### Which of the crystals of space group Pmm2 has the wanted minimum direct gap?

To find which of 11 crystals of space group Pmm2 has a minimum direct gap of 1.76 eV within 0.10 eV, we run HSE06 calculations in VASP, one candidate at a time. The geometries were taken from an earlier relaxation carried out with r2SCAN. For guidance, the table below gives the known mean atomic mass of every candidate.

```
candidate   mean atomic mass (u)
AlIn7As8                      89
BaSn2PbO6                     68
BaPbPBr                      114
BaSrTi2O6                     42
TaVO5                         45
Zn3CdO4                       47
GaInSbAs                      95
Sc3Al2InN6                    32
CaPbPBr                       90
Cd8Te7Se                     117
SrPbPBr                      101
```

The choice is guided by earlier results for crystals of space group Pmm2: those whose mean atomic mass is higher mostly have a minimum direct gap that is smaller.

The first candidate is CaPbPBr, with a minimum direct gap of 1.63 eV.

Too low, so a lower mean atomic mass is called for. The next choice is AlIn7As8, at 89 u, and it yields 0.67 eV.

The outcome for AlIn7As8 runs against the rule of thumb, so the mean atomic mass cannot be all that matters. We proceed with the remaining candidates. Since the result is below the target, the next candidate should have a lower mean atomic mass. We pick Zn3CdO4 (47 u), which gives 1.86 eV.

This is the crystal we were looking for, so the search stops here.